The question was which of 8 crystals that contain indium has a minimum direct gap of 1.3 eV, within 0.1 eV. I calculated the minimum direct gap one candidate at a time with PBE0 in PySCF. Before these calculations, I relaxed the structures with PBEsol. For guidance I had the mean atomic mass of all candidates already, as in this table.

| candidate | mean atomic mass (u) |
|---|---|
| InCuO2 (P6_3/mmc) | 53 |
| Al3InAs2P2 (P-4m2) | 51 |
| In2CS (P3m1) | 68 |
| Al2GaInP4 (P3m1) | 45 |
| In4SbP3 (P-43m) | 84 |
| AlInSbAs (R3m) | 85 |
| In4AsP3 (P-43m) | 78 |
| Al3InSb2As2 (P-4m2) | 74 |

The guide here was a trend from earlier results for crystals that contain indium, in which a higher mean atomic mass mostly comes with a smaller minimum direct gap. Starting with Al3InSb2As2, I got a minimum direct gap of 2.3 eV. That is too high, so the next candidate needed a higher mean atomic mass: AlInSbAs, with 85 u. It gave 1.3 eV. That puts it within the tolerance, so I stopped the search with this crystal.